We want the band gap of BiSbI6 (single layer) to be 2.311 eV, within 0.006 eV. The question is which share of I replaced by Br gives this. Calculations with PBE in VASP 6.6.1 answer it. A calculation is possible at 0, 16.7, 66.7, 83.3 and 100 %, but at no other setting.

First, a run at 16.7 %. This gives 2.326 eV. The value is above the target. We do not yet know the direction. A second run at 83.3 % gives 2.476 eV.

The value moved away from the target. We therefore try 0 % instead. It gives 2.311 eV. This is within the tolerance, so the search ends.